A search of films with (10-10) faces for a given surface energy

The search covers 10 films with (10-10) faces for a surface energy of 2.086 J/m² ± 0.020 J/m². Each candidate is calculated separately with Stillinger-Weber in LAMMPS.

The table lists the mean nearest-neighbour distance of every candidate, taken from earlier calculations.

```json
[
  {"candidate": "Cd6TeSe2S3(10-10)", "crystal structure": "P31m", "film": "19.5 Å", "mean nearest-neighbour distance (Å)": 2.56},
  {"candidate": "HgS(10-10)", "crystal structure": "wurtzite", "film": "14.4 Å", "mean nearest-neighbour distance (Å)": 2.54},
  {"candidate": "CdS(10-10)", "crystal structure": "wurtzite", "film": "14.6 Å", "mean nearest-neighbour distance (Å)": 2.53},
  {"candidate": "Zn2SeS(10-10)", "crystal structure": "P6_3mc", "film": "10.3 Å", "mean nearest-neighbour distance (Å)": 2.38},
  {"candidate": "ZnS(10-10)", "crystal structure": "P6_3mc", "film": "10.0 Å", "mean nearest-neighbour distance (Å)": 2.34},
  {"candidate": "Zn2CdHg3Se3S3(10-10)", "crystal structure": "P31m", "film": "6.2 Å", "mean nearest-neighbour distance (Å)": 2.45},
  {"candidate": "Zn3Cd3TeSe3S2(10-10)", "crystal structure": "P31m", "film": "18.9 Å", "mean nearest-neighbour distance (Å)": 2.47},
  {"candidate": "GaN(10-10)", "crystal structure": "wurtzite", "film": "5.5 Å", "mean nearest-neighbour distance (Å)": 1.95},
  {"candidate": "ZnSe(10-10)", "crystal structure": "wurtzite", "film": "14.0 Å", "mean nearest-neighbour distance (Å)": 2.45},
  {"candidate": "ZnTe(10-10)", "crystal structure": "wurtzite", "film": "15.1 Å", "mean nearest-neighbour distance (Å)": 2.64}
]
```

The choice is guided by earlier results for films with (10-10) faces: where the mean nearest-neighbour distance is larger, the surface energy is mostly lower.

The first candidate is ZnSe(10-10), with a surface energy of 0.823 J/m². GaN(10-10) follows, chosen for its smaller mean nearest-neighbour distance of 1.95 Å. Result: 2.092 J/m². GaN(10-10) gives 2.092 J/m², which meets 2.086 J/m². Total: two runs.